Among 13 point defects in crystals that contain arsenic, I want the one whose change in volume per atom comes to 1.5 % within 0.1 %. The change in volume per atom is calculated with LDA in VASP 6.6.1, candidate by candidate. From earlier calculations I already have the distance to the site's neighbours of each candidate:

| candidate | crystal structure | defect | mean distance to neighbours (Å) |
|---|---|---|---|
| Ga6AsP2N3 | P31m | 5.56% Zn | 2.16 |
| AlIn2Sb2As | Imm2 | Hg-doped, cell of 30 atoms | 2.69 |
| AlIn3As3P | R3m | 8.33% Mg | 2.52 |
| Al4AsP3 | Pm | 6.25% Zn | 2.36 |
| GaIn2AsP2 | P3m1 | Cd-doped, cell of 24 atoms | 2.56 |
| GaInSbAs | R3m | 14.3% Zn, +1.5% biaxial strain in the (0001) plane | 2.57 |
| In2SbAs | P-4m2 | 6.25% Sn | 2.67 |
| Ga3As2P | P3m1 | Te-doped, cell of 36 atoms | 2.65 |
| AlIn6Sb3As4 | Imm2 | 25% Si | 2.62 |
| Al3In2As5 | R3m | 20% Te | 2.68 |
| Al4GaAs5 | Imm2 | 10% Ge | 2.43 |
| AlB3As2P2 | R3m | Se-doped, cell of 32 atoms | 2.16 |
| AlGaSbAs | P3m1 | Te-doped, −2% biaxial strain in the (0001) plane, cell of 36 atoms | 2.65 |

For point defects in crystals that contain arsenic, earlier results suggest that the change in volume per atom is mostly larger where the distance to the site's neighbours is larger. I pick candidates on that basis. I start with Te-doped Ga3As2P: 2.7 %. Too high, so next a crystal with a smaller distance to the site's neighbours: Cd-doped GaIn2AsP2, at 2.56 Å. It gives 1.5 %. That is the one. I stop here.